The volume per atom of CoPt2 (I4/mmm) depends on the biaxial strain in the (001) plane. Target: 13.86 Å³, tolerance 0.02 Å³. Each run is a PBEsol calculation in VASP 6.6.1. The run grid is fixed at -1, 0, +1 and +2 %. Points between these settings cannot be run.

We begin at 0 % and get 13.63 Å³. It is known that stretching a crystal usually gives it more volume. The value is too low, so +2 % is the next setting. It gives 13.86 Å³. That meets the target of 13.86 Å³ within the tolerance. No further runs are needed.